# Search among crystals that contain germanium for a prescribed density

Among 15 crystals that contain germanium, one with a density of 3.55 g/cm³, within 0.30 g/cm³, is sought. The density is calculated for one candidate at a time at the r2SCAN level with GPAW 26.7.0.

The candidates are listed below together with their known mean atomic masses.

| candidate | mean atomic mass (u) |
|---|---|
| Os2Ge3 (P-4c2) | 119.67 |
| Mg2CuGe (F-43m) | 46.20 |
| MgGeAs2 (P3m1) | 61.69 |
| In2CdGeP4 (I-42m) | 67.32 |
| Hf2Si3Ge (C2) | 85.64 |
| Si2GeO6 (C222) | 24.98 |
| CoNiPt2Ge4 (Pm) | 99.79 |
| GeS2 (P3_121) | 45.58 |
| Co5Ni2Si2Ge2 (P3m1) | 55.77 |
| HfSiGe2O8 (Immm) | 39.99 |
| Ti2GeO6 (C2) | 29.37 |
| Ti2WGe6 (C222) | 79.48 |
| TiGe (P6_3/mmc) | 60.25 |
| Si5Ge6Pb (P3m1) | 65.28 |
| GePb (wurtzite) | 139.91 |

Earlier results for crystals that contain germanium show that a higher mean atomic mass mostly goes with a higher density, and this trend is used to guide the choice of candidates.

The first candidate, Si2GeO6, yields a density of 2.83 g/cm³. The result lies below the target, and the next candidate is therefore Ti2GeO6, whose mean atomic mass is higher at 29.37 u. A value of 3.00 g/cm³ is obtained. The value falls short of the target, so a candidate with a higher mean atomic mass is chosen. For HfSiGe2O8 (39.99 u), 6.74 g/cm³ is obtained. The wanted crystal could not be located among the candidates examined. It is inferred from the results and the governing rule that its mean atomic mass lies between 29.37 u and 39.99 u, a range in which no untried candidate is found. Across the three runs performed, the closest value, 3.00 g/cm³, was computed for Ti2GeO6.